### Which of the crystals of three elements has the wanted shear modulus

Target: a shear modulus of 81 GPa, within 4 GPa. The candidates are 13 crystals of three elements. We run SevenNet-l3i5 calculations in SevenNet, one crystal after another. The volume per atom of every candidate is already known from earlier calculations. Here they are.

| candidate | structure | volume per atom (Å³) |
|---|---|---|
| YInN2 | I4_1/amd | 14.01 |
| La3AlO6 | Amm2 | 14.87 |
| ZrHfN2 | C2 | 11.95 |
| CoAgP4 | P2_1/c | 15.66 |
| V6NiSn | Pm-3 | 14.00 |
| CrMoN2 | Cc | 9.21 |
| Ti2S2O | P-6m2 | 15.71 |
| Co4Ni2Rh | R3m | 11.50 |
| LaAuO3 | cubic perovskite | 14.35 |
| K3SbO3 | I-43m | 22.54 |
| NbMnFe4 | P-6m2 | 12.61 |
| ThNiSn | half-Heusler | 23.64 |
| Mo3PbO8 | Immm | 13.11 |

Earlier results for crystals of three elements show a trend. Those with a larger volume per atom mostly have a lower shear modulus. We use this to guide the choice. Candidate 1 is CrMoN2. It gives 149 GPa. Too high. We move to a larger volume per atom and try CoAgP4 (15.66 Å³). The result is 30 GPa. A straight line through the last two results puts the target at a volume per atom of about 12.90 Å³. Of the remaining candidates, Mo3PbO8 comes nearest (13.11 Å³). It gives 54 GPa. A linear estimate from the last two points suggests a volume per atom near 10.24 Å³. The closest remaining crystal is Co4Ni2Rh, at 11.50 Å³. The result is 82 GPa. The result is close enough to the target. So this crystal is the one we wanted.